Which of the crystals of space group I-42d has the target elastic constant C11?

Which of 10 crystals of space group I-42d has an elastic constant C11 of 53.50 GPa, within 9.00 GPa? We calculate the elastic constant C11 one candidate at a time with PBEsol in VASP. We already have the volume per atom for all candidates from earlier calculations. Here they are:

<table>
<tr><th>candidate</th><th>volume per atom (Å³)</th></tr>
<tr><td>NaSbN2</td><td>15.5</td></tr>
<tr><td>AlAgTe2</td><td>29.9</td></tr>
<tr><td>KGaS2</td><td>24.7</td></tr>
<tr><td>LiYS2</td><td>24.8</td></tr>
<tr><td>AgBO2</td><td>9.1</td></tr>
<tr><td>MgPbP2</td><td>26.2</td></tr>
<tr><td>LiPN2</td><td>9.3</td></tr>
<tr><td>Al2TeC</td><td>18.5</td></tr>
<tr><td>LiGaTe2</td><td>29.4</td></tr>
<tr><td>CuAsN2</td><td>11.1</td></tr>
</table>

Past results for crystals of space group I-42d point the way: a larger volume per atom has mostly come with a lower elastic constant C11, and the choice follows from that.

The first candidate is NaSbN2, and its elastic constant C11 comes out as 145.26 GPa.

Being too high, this points towards a larger volume per atom. The candidate KGaS2, with a volume per atom of 24.7 Å³, gives 79.28 GPa.

Drawing a straight line through the last two points, the target should sit at a volume per atom near 28.3 Å³. The closest remaining candidate is LiGaTe2 at 29.4 Å³, which gives 40.72 GPa.

Following a straight line through the two latest results, we aim for a volume per atom of about 27.8 Å³. That points to MgPbP2 (26.2 Å³), which gives 70.12 GPa.

We are closing this search with no hit. Judging by the results so far and the rule we searched by, the volume per atom of the wanted crystal should lie between 26.2 Å³ and 29.4 Å³. None of the untried candidates has a volume per atom in that interval. The closest was LiGaTe2, with 40.72 GPa.